A search of films that contain titanium for a target ionisation energy

Here we search 14 films that contain titanium for one with an ionisation energy of 6.7 eV, accepting a deviation of 0.1 eV. The calculations, made one candidate at a time, use PBEsol in the unnamed code. For each candidate, the band gap is known from earlier calculations and is shown below.

```
candidate,crystal structure,film,band gap (eV)
Ti2SO3(001),–,"9 Å, S at the surface",1.98
TiPdSi2(010),Pmc2_1,4.8 Å,0.18
ZrTiO4(100),I-4m2,5.8 Å,2.61
Hf2Ti2TeO7(100),–,"12 Å, Te at the surface",0.51
KLaTiO4(100),P4/nmm,9.5 Å,2.53
TiCdCu2S4(100),I-42m,13.6 Å,0.57
Ti2SeO3(001),–,"9 Å, Se at the surface",1.64
TiPdSi(110),half-Heusler,10.3 Å,0.15
TiWO5(100),Pmn2_1,3.8 Å,2.64
HfTiSe4(010),Pc,6.5 Å,1.04
BaTiS4(001),C2/c,8.3 Å,1.24
ZrTiPb2O6(010),Amm2,8.0 Å,2.69
KLaTi2O6(100),I-42m,10.9 Å,2.43
TiCrO4(100),Pmn2_1,4.4 Å,0.30
```

To choose among the candidates, we can draw on earlier results for films that contain titanium. In these, crystals with a larger band gap mostly have a higher ionisation energy.

To begin with, we calculate Ti2SO3(001) and find an ionisation energy of 7.2 eV. The result lies above the target. We therefore turn to Ti2SeO3(001), which has a smaller band gap of 1.64 eV, and obtain 6.7 eV. This is the crystal we were looking for, and the search ends here after two runs.